## Setting the share of Si replaced by Ge to obtain a target lattice parameter a for RuSi (P2_13)

The task is to find the share of Si replaced by Ge at which RuSi (P2_13) has a lattice parameter a of 4.8568 Å, to within 0.0070 Å, using calculations with r2SCAN in the unnamed plane-wave code. The calculations in this exercise can only be run at the following settings: 0, 25, 50, 87.5 and 100 %.

Our first run is at 0 %, and it comes out at 4.7046 Å.

Run one took an extreme setting and fell short. Settings on one side are all that is left. Trying 25 % gives 4.7436 Å.

If we draw a straight line through the two most recent results, it meets the target near 98 %. We therefore run at 100 %, the closest setting we can use, and get 4.8541 Å.

That is close enough to the target of 4.8568 Å, and the search stops after three runs.